At which biaxial strain in the (100) plane does the effective hole mass of TiFePbBiO6 (Imm2) come to 1.93 mₑ, within 0.01 mₑ? Calculations with PBEsol in VASP 6.6.1 answer this. Runs are possible at -1.5, -1, -0.5 and 0 % and at no other setting.

Starting at 0 %, the calculation gives 1.99 mₑ. The starting setting sat at the edge of what is available, and the value it produced is too high. That leaves only settings on one side. Running -0.5 % next gives 1.93 mₑ. This meets the tolerance, and no further runs are needed.